## Matching a set shear modulus within crystals of two elements

To find which of 13 crystals of two elements reaches a shear modulus of 70.8 GPa within 5.0 GPa, the shear modulus is calculated for one candidate after another with PET-OMAD-S in UPET. Previously calculated mean nearest-neighbour distance for each candidate:

```
candidate    structure  mean nearest-neighbour distance (Å)
PdPt3       Cu3Au type                                 2.76
Ge5As3           Pm-3m                                 2.67
Si11Ge              C2                                 2.35
TiC        zinc blende                                 2.03
W2C               Pbcn                                 2.10
Ga2O3             C2/m                                 1.87
SrCa            P4/mmm                                 4.01
CsNa2         P6_3/mmc                                 4.04
NiCu            P4/mmm                                 2.46
ReB2          P6_3/mmc                                 1.95
Ga2S3               Cc                                 2.25
LiI          rock salt                                 2.95
PtS           P4_2/mmc                                 2.31
```

Trend from earlier results, limited to crystals of two elements: larger mean nearest-neighbour distance, mostly lower shear modulus. Candidates are picked accordingly.

The first candidate is SrCa, with a calculated shear modulus of 7.5 GPa. Since the value is below the target, a candidate with a smaller mean nearest-neighbour distance follows: LiI, at 2.95 Å. Result: 15.0 GPa. The result falls short of the target. Next is a crystal with a smaller mean nearest-neighbour distance, Si11Ge (2.35 Å), which gives 49.9 GPa. A straight line through the last two results puts the target at a mean nearest-neighbour distance of about 1.99 Å. Of the remaining candidates, TiC comes nearest, with 2.03 Å. It gives 50.2 GPa. The value is below the target, so Ga2O3 comes next. Its mean nearest-neighbour distance, 1.87 Å, is smaller, and its result is 73.1 GPa. The target value 70.8 GPa is met by this crystal, and the search stops.